Goal: among 13 crystals that contain antimony, find one whose volume per atom is 14.9 Å³, allowing 0.7 Å³ either way. We run PBEsol in VASP for one candidate at a time. For each candidate the mean atomic mass is already available:

```
candidate      structure  mean atomic mass (u)
Ti4Sb2AsP           P2/m                  67.6
Mn2Cu2SbAs          P4mm                  72.3
BiSb                P2/c                 165.4
GaB2SbAs2          I-4m2                  60.5
Mg14AlSb           P-6m2                  30.6
Cu5Au3Sb8          P-3m1                 117.7
GaIn4Sb5             I-4                 113.8
AlGaSbP             Pmm2                  62.4
GaBSbN              P3m1                  54.1
Al3GaIn2Sb5As         Cm                  88.7
V2AgSb3            P-4m2                  95.8
Sc2Al2GaSb5           Cc                  82.2
In2SbN             P-4m2                  91.4
```

For crystals that contain antimony, earlier results suggest that the mean atomic mass and the volume per atom tend to rise together: a higher mean atomic mass mostly means a larger volume per atom. That guides which candidate to try. The first candidate, In2SbN, gives 23.7 Å³. Too high, so the next candidate should have a lower mean atomic mass. We take GaBSbN (54.1 u) and get 15.0 Å³. So this crystal matches within the tolerance, and the search stops here.